**Finding the pressure that gives Cr3Si (Pm-3n) a chosen lattice parameter a**

We look for the pressure that brings the lattice parameter a of Cr3Si (Pm-3n) to 4.4187 Å within 0.0040 Å, using optB88-vdW in VASP. The set of possible settings consists of 0, 4, 8 and 16 GPa and nothing in between.

At 4 GPa, the first calculation yields 4.4799 Å. The current result is too high. We use the fact that pressure usually shortens the lattice parameters and choose 8 GPa as the next setting. This run gives 4.4581 Å. Through the last two results, a straight line hits the target near 15.2 GPa. At 16 GPa, the nearest setting we can use, we get 4.4185 Å. This matches the target 4.4187 Å within the tolerance, so no further run is needed. The search uses three runs.